Question: at which pressure does the density of ZrHf2O6 (Immm) reach 9.541 g/cm³, within 0.020 g/cm³? Calculations with PET-OMAD-S in UPET 0.3.1 answer it. We can run at 0, 3, 6 and 9 GPa only.

First run at 0 GPa: 9.424 g/cm³.

Because pressure raises the density, a value that is too low points to 3 GPa as the next setting. It gives 9.529 g/cm³. With this result inside the tolerance, the search is complete.